This record addresses the following question: at which pressure does the density of AlAgO2 (P6_3/mmc) reach 6.411 g/cm³, within 0.020 g/cm³? The answer is determined by calculations with PET-OMat-S in UPET 0.3.1. Calculations are available only at the following settings: 0, 2, 4 and 8 GPa.

At 2 GPa, the initial calculation yields 6.179 g/cm³. As pressure raises the density, and the value obtained so far was too low, the search continued with 4 GPa. The result was 6.256 g/cm³. On a straight line through the last two results, the target lies at approximately 8.0 GPa. At 8 GPa, the closest available setting, the value is 6.403 g/cm³. This value lies within the tolerance of the target, and the search stops after three runs.